Calculations with LAK in VASP are used to search 13 crystals that contain aluminium for one with a band gap of 0.87 eV, within 0.20 eV. Only one candidate is calculated at a time. All structures used here had been relaxed beforehand, with PBEsol.

The following table gives the known mean atomic mass of every candidate.

| candidate | structure | mean atomic mass (u) |
|---|---|---|
| NbCr2AlSe6 | R3 | 70 |
| ScAlN2 | R-3m | 25 |
| AlGaIn2N4 | P3m1 | 48 |
| ScTiAl2O6 | R3 | 24 |
| AlGa3Bi2SbP | Cm | 101 |
| Y2ScAlO6 | P-6m2 | 35 |
| SrZrAl2O6 | R32 | 33 |
| AlGaInN3 | P3m1 | 42 |
| MgAl2O4 | spinel | 20 |
| TaAlGe2O6 | P4/mmm | 45 |
| Al3CuAg | P3m1 | 50 |
| Al7As2P3N2 | Imm2 | 33 |
| TiAlCoRh | Pmmm | 59 |

Among crystals that contain aluminium, a higher mean atomic mass has mostly been found to go with a smaller band gap. The choice of candidates is guided accordingly.

The first candidate is AlGaInN3, and its band gap is found to be 1.54 eV.

Since the result exceeds the target, the next candidate should have a higher mean atomic mass. Al3CuAg is chosen (50 u), and 0.00 eV is obtained.

Drawing a straight line through the two most recent results places the target near a mean atomic mass of 45 u. The candidate closest to this is TaAlGe2O6 (45 u), which yields 1.80 eV.

A straight-line estimate gives a mean atomic mass of approximately 48 u for the target. Of the candidates left, AlGaIn2N4 lies nearest, at 48 u, and a value of 0.77 eV is found.

The crystal sought has thus been found, after four runs.